**Finding the pressure that gives Si7Sn (R3) its desired change in volume per atom**

At which pressure does the change in volume per atom of Si7Sn (R3) reach -2.1 %, within 0.2 %? Calculations with PET-OMat-S in UPET are used to answer this question. Within this study, a crystal can be computed at 1.5, 3, 4.5 and 6 GPa only.

The search begins at 3 GPa, where the result is -3.9 %.

Because the value is below the target and its trend is not yet known, the next run is placed at 6 GPa. It gives -7.0 %.

A straight line through the last two runs reaches the target at about 1.3 GPa. The nearest available setting is 1.5 GPa, which gives -2.0 %.

With this result inside the tolerance, the search is complete after three runs.